In this exercise we ask at which biaxial strain in the (001) plane the volume per atom of AlGa3AsP3 (Cm) reaches 21.51 Å³, within 0.03 Å³. We answer the question with PBE calculations in VASP 6.6.1. The set of possible settings is fixed: runs can be made at 0, +0.8, +1.6 and +2.4 %, but not at any other value.

Our first run is at +0.8 %, and it comes out at 21.71 Å³. Since the value is too high and stretching a crystal usually gives it more volume, there is no need to test settings on the other side. The next run, at 0 %, produces 21.52 Å³. This lies within the tolerance of the target, so the search ends here.